## Dependence of the mean nearest-neighbour distance of PdSb2 (C2/c) on the biaxial strain in the (001) plane

The question here is which biaxial strain in the (001) plane gives PdSb2 (C2/c) a mean nearest-neighbour distance of 2.582 Å, within 0.001 Å. It is answered by a series of PBEsol calculations in VASP. Calculations are available only at the settings -3.6, -2.4, -1.2 and 0 %.

A first calculation at 0 % gives a value of 2.592 Å. It is established that stretching a crystal usually moves its atoms apart. Since the value so far is too high, the search moved to -2.4 %, where the calculation gave 2.572 Å. A straight line through the last two runs reaches the target at about -1.2 %. The nearest available setting is -1.2 %, which gives 2.582 Å. The result falls within the tolerance, which ends the search after three runs.